Which biaxial strain in the (001) plane gives Si5GeSnC5 (Pm) the wanted strain normal to the plane

PBEsol calculations in VASP are used to find the biaxial strain in the (001) plane that gives Si5GeSnC5 (Pm) a strain normal to the plane of 1.211 %. A result within 0.100 % counts as a match. The settings that can be computed are -2, -1, +1 and +2 %.

The first calculation is done at -1 %. It gives 0.591 %.

So far the result is too low. Since a crystal that is stretched in a plane usually gets thinner across it, the search moves to -2 %. The value there is 1.246 %.

The result meets the target within the tolerance. No further runs are needed.

By interpolation, exactly 1.211 % corresponds to about -1.95 %.